At which biaxial strain in the (0001) plane does the density of LaAl2BiO6 (R32) reach 7.256 g/cm³, within 0.020 g/cm³? This is answered with MACE-MPA-0 calculations in MACE 0.3.16. The available settings are limited to 0, +1, +2 and +3 %.

At 0 % the result is 7.372 g/cm³. The last result was too high. Given that stretching a crystal usually lowers its density, +1 % is chosen next. It yields 7.264 g/cm³. The target is 7.256 g/cm³, and this result is within tolerance. The search ends after two runs.